Which of 15 sheets that contain bismuth has an energy above the bulk of 0.68 J/m², within 0.01 J/m²? I worked through them one at a time with SevenNet-l3i5+D3(BJ) calculations in SevenNet 0.13.0.

Here is the layer spacing for each candidate, taken from earlier calculations:

<table>
<tr><th>candidate</th><th>form</th><th>layer spacing (Å)</th></tr>
<tr><td>Bi2Sb2Te5Se</td><td>2 layers</td><td>10.03</td></tr>
<tr><td>Bi5SbTe9</td><td>2 layers</td><td>10.13</td></tr>
<tr><td>Bi2Sb2Te5S</td><td>2 layers</td><td>10.01</td></tr>
<tr><td>InBiPCl</td><td>3 layers</td><td>7.55</td></tr>
<tr><td>LiBiCl4</td><td>3 layers</td><td>5.93</td></tr>
<tr><td>BiSbSe3</td><td>3 layers</td><td>9.33</td></tr>
<tr><td>BiSbTe3</td><td>2 layers</td><td>10.09</td></tr>
<tr><td>BiSb3Te6</td><td>2 layers</td><td>10.07</td></tr>
<tr><td>Bi2Sb2Te3Se3</td><td>2 layers</td><td>9.77</td></tr>
<tr><td>BiSb3Te3Se3</td><td>2 layers</td><td>9.91</td></tr>
<tr><td>SrBiS2F</td><td>2 layers</td><td>13.87</td></tr>
<tr><td>BiTeCl</td><td>2 layers</td><td>6.28</td></tr>
<tr><td>BiSb5Te7Se2</td><td>2 layers</td><td>9.96</td></tr>
<tr><td>MnBi2Te2Se2</td><td>2 layers</td><td>13.31</td></tr>
<tr><td>BiAsTeSe2</td><td>2 layers</td><td>9.33</td></tr>
</table>

I chose the next candidate using a trend from earlier results: for sheets that contain bismuth, a larger layer spacing mostly means a higher energy above the bulk.

First I calculated BiSb3Te6 and got 0.45 J/m². To bring the value up, SrBiS2F is chosen for its larger layer spacing (13.87 Å). Result: 0.68 J/m². So this crystal is the answer, after two runs.